Using PBE in GPAW, we look for the strain along [0001] under uniaxial stress that brings the band gap of AlBP2 (R3m) to 0.33 eV, within 0.01 eV. Before these calculations, we relax the crystal structures with PBEsol. We restrict the search to -0.8, 0, +0.8 and +1.6 %, since these are the only settings at which a run is possible.

Our first setting is 0 %. It gives 0.46 eV. The result is above the target. To find the direction, we run at -0.8 % as well, and obtain 0.52 eV. A linear estimate from the last two runs points to about +1.73 %. We run at +1.6 %, the closest setting we have, and get 0.33 eV. This result meets the target within the tolerance, and the search ends.